**SiGe (wurtzite): minimum direct gap against strain along [0001] under uniaxial stress**

At which strain along [0001] under uniaxial stress does the minimum direct gap of SiGe (wurtzite) reach 0.953 eV, within 0.040 eV? Calculations with GFN1-xTB in tblite 0.8.0 answer this. We can run at -3.6, -2.4, -1.2 and 0 %. No other settings are possible.

The search begins with a run at 0 %, which gives 1.050 eV. The first run at an extreme setting gave a value that was too high. This leaves settings on one side only. We therefore try -2.4 %. The result is 0.670 eV. Between -2.4 % and 0 %, the value must pass the target. A run at -1.2 % gives 0.874 eV. The target of 0.953 eV lies between the results for -1.2 % and 0 %. Neither result is within the tolerance. The closer one is -1.2 %, with 0.874 eV. A straight line between the two results reaches the target at about -0.7 %.